## Crystals of three elements: selection of a crystal with a given minimum direct gap

This search concerns 12 crystals of three elements, of which one with a minimum direct gap within 0.1 eV of 3.6 eV is to be found. Each candidate is evaluated separately in GPAW with PBEsol.

The candidates and their previously known mean atomic masses are as follows.

```
candidate,structure,mean atomic mass (u)
Sr3SiS,P3m1,64.60
Si2CO6,C222,18.24
Sr2PbO4,Pbam,63.78
SnSiO4,I4_1/amd,35.13
Ti2SiO6,C222,24.42
LuCuS2,P3m1,75.66
ZnCd7S8,P3m1,69.30
CaCd2As2,P-3m1,82.95
GaAgTe2,I-42d,108.20
TiZnBr6,R-3,74.08
Ga2HgSe2,C2/m,99.60
MgZnO2,P-4m2,30.42
```

Earlier results for crystals of three elements show that those with a higher mean atomic mass mostly have a smaller minimum direct gap. This is used to guide the choice of candidates.

The search begins with CaCd2As2, giving 0.3 eV. To bring the value up, the next pick had a lower mean atomic mass. It was Ti2SiO6, whose mean atomic mass was 24.42 u, and the result was 3.7 eV. This crystal reproduces 3.6 eV within the tolerance and is therefore the one that was looked for.